We determine, through calculations with PBE in VASP 6.6.1, the share of Se replaced by S at which the lattice parameter c of ZnCd3Se4 (Pmm2) equals 5.8218 Å within 0.0100 Å. Runs were possible at 0, 25, 50, 75 and 100 % and at no other settings, which limits the question to these points.

The first run, at 75 %, gives 5.9026 Å.

The value is too high. Because one run cannot indicate the direction, a second one at 50 % is needed, and it gives 5.9600 Å.

The last step went the wrong way, so the next run is at 100 %, on the other side. It gives 5.8206 Å.

This meets the target of 5.8218 Å within the tolerance, and the search stops.